The task is to pick, from 14 crystals that contain sodium, a crystal whose density is 2.048 g/cm³, give or take 0.200 g/cm³. Each candidate is calculated in turn with PBEsol, using VASP 6.6.1. The table below lists the mean atomic mass of each candidate, which is already known:

| candidate | structure | mean atomic mass (u) |
|---|---|---|
| NaHF2 | R-3m | 15 |
| NaF | rock salt | 21 |
| NaPtN | P4/nmm | 77 |
| NaTi2N3 | P-3m1 | 27 |
| NaZnCl3 | cubic perovskite | 39 |
| NaHI | P4/nmm | 50 |
| NaI | CsCl type | 75 |
| Na3Ga | ReO3 type | 35 |
| NaH12ClO6 | P1 | 8 |
| NaF | P6_3/mmc | 21 |
| NaScSe2 | P4/mmm | 56 |
| NaI | zinc blende | 75 |
| NaAg2H3 | Cmmm | 40 |
| Na2I | antifluorite | 58 |

Earlier calculations on crystals that contain sodium show a trend that guides our choice: crystals of this kind with a higher mean atomic mass mostly have a higher density.

We start with NaPtN, whose density comes out as 8.440 g/cm³. To bring the value down, a crystal with a lower mean atomic mass is needed. NaHF2, with a mean atomic mass of 15 u, gives 2.164 g/cm³. We can stop here: this crystal meets the target of 2.048 g/cm³.